Finding the biaxial strain in the (001) plane that gives ZrSi2O6 (C222) the wanted volume per atom

The goal is a volume per atom of 17.71 Å³, within 0.02 Å³, for ZrSi2O6 (C222). The setting to adjust is the biaxial strain in the (001) plane, and each run uses CHGNet 0.3.0 in the chgnet package. Runs can only be set up at the following settings: 0, +1.5, +3 and +4.5 %.

The search begins at 0 %, which gives 17.59 Å³. So far the result is too low, and it is known that stretching a crystal usually gives it more volume. The search therefore continues with +3 % and obtains 17.86 Å³. Taking a straight line through the last two points, the target falls at about +1.3 %. Running at the nearest setting, +1.5 %, gives 17.72 Å³. Since this is within the tolerance, no further runs are needed. In total the search took three runs.